For MnCO3 (R-3c), we look for the strain along [0001] under uniaxial stress at which the minimum direct gap equals 1.978 eV to within 0.007 eV. Each run uses LDA in SIESTA 5.4.2. Structures used here come from earlier relaxations with r2SCAN. Only the settings -2, -1, 0, +1 and +2 % can be computed, and the search is restricted to them.

Starting from 0 %, the calculation returns 2.029 eV.

This is too high, and one run does not show which way to go. A second run at -2 % gives 1.963 eV.

Since the target falls between the values at -2 % and 0 %, the next run is at -1 %. The result is 1.997 eV.

Neither -2 % nor -1 % meets the tolerance, although the target of 1.978 eV lies between their results and the two settings are neighbours. The closest result is 1.963 eV, from -2 %. Drawing a straight line between both results gives about -1.6 % for the target.